Among 16 crystals of three elements, I searched for the one whose bulk modulus is 116 GPa, with a tolerance of 5 GPa. I calculated the bulk modulus for each candidate in turn using PBEsol in the unnamed plane-wave code.

For each candidate, the shortest interatomic distance is known from earlier calculations, as shown in the following table.

| candidate | shortest distance (Å) |
|---|---|
| PbTiO3 (cubic perovskite) | 1.960 |
| SrZrO3 (P4mm) | 2.004 |
| ScOF (P4/nmm) | 2.077 |
| Hf2SnC (P6_3/mmc) | 2.263 |
| Ti2GeC (P6_3/mmc) | 2.104 |
| YOF (P4/nmm) | 2.224 |
| Nb2GaC (P6_3/mmc) | 2.168 |
| ZrSnTe (P4/nmm) | 2.860 |
| LaOF (P4/nmm) | 2.375 |
| Ti4AlN3 (P6_3/mmc) | 2.049 |
| SrZrO3 (cubic perovskite) | 2.065 |
| Rb2SnBr6 (Fm-3m) | 2.616 |
| Zr2InN (P6_3/mmc) | 2.254 |
| Cr2AlB2 (Cmmm) | 1.750 |
| LaWN3 (P4mm) | 1.830 |
| TaO2F (P4_2/mmc) | 1.927 |

My choice was guided by a trend in earlier results for crystals of three elements: those with a larger shortest interatomic distance mostly have a lower bulk modulus.

1. I began the search with ZrSnTe and obtained 93 GPa.
2. The value was too low. I therefore picked Rb2SnBr6, with a smaller shortest interatomic distance of 2.616 Å, and got 13 GPa.
3. The result for Rb2SnBr6 moved away from the target, against the rule of thumb, so the shortest interatomic distance is clearly not all that matters. I continued the search anyway. Because the result was too low, I looked for a smaller shortest interatomic distance and chose SrZrO3 (cubic perovskite) at 2.065 Å. I got 165 GPa.
4. The straight line through the two most recent results meets the target at a shortest interatomic distance of about 2.243 Å. The nearest candidate still left was Zr2InN (2.254 Å), which gave 145 GPa.
5. The value was too high. I therefore picked LaOF, with a larger shortest interatomic distance of 2.375 Å, and got 116 GPa.

So this is the crystal I was searching for, and I stopped at this point.